The target is a mean nearest-neighbour distance of 2.187 Å for CsHf2InO6 (P4/mmm), with an accepted deviation of 0.002 Å. The required pressure is found from a series of PBE calculations in VASP 6.6.1. The available settings are limited to 0, 3, 6 and 9 GPa, and no runs are possible at other values.

At 0 GPa, a value of 2.213 Å is obtained in the first run.

The next setting is 6 GPa, since the value so far is too high and pressure usually brings the atoms closer together. The run with 6 GPa returns 2.188 Å.

This is within the tolerance around the target of 2.187 Å, and the search is ended after two runs.